### Search for a target volume per atom among crystals that contain rubidium

For 10 crystals that contain rubidium, the question is which one reaches a volume per atom of 100.80 Å³ within 3.00 Å³. One candidate after another is calculated with PBE, using VASP 6.6.1.

For all candidates, the mean atomic mass is known already, as listed here.

| candidate | structure | mean atomic mass (u) |
|---|---|---|
| RbB3H3 | Fm-3m | 17.27 |
| RbH3 | Cmm2 | 22.12 |
| RbTi6 | Pm-3m | 53.24 |
| Rb3Cl | I4/mmm | 72.96 |
| CsRb3Tb | R-3m | 109.65 |
| RbHg | Cmme | 143.03 |
| Cs2Rb3 | Pm-3m | 104.44 |
| Rb3YP2 | Ibam | 67.88 |
| RbAl2 | P6/mmm | 46.48 |
| RbAl3 | Fm-3m | 41.60 |

Among crystals that contain rubidium, a higher mean atomic mass has mostly gone with a larger volume per atom in earlier results. The choice of candidate follows this.

1. The first candidate is RbTi6, with a calculated volume per atom of 39.38 Å³.
2. Too low a result leads to CsRb3Tb, a candidate with a higher mean atomic mass (109.65 u). The calculation gives 100.20 Å³.

That crystal meets the target of 100.80 Å³, and the search stops here.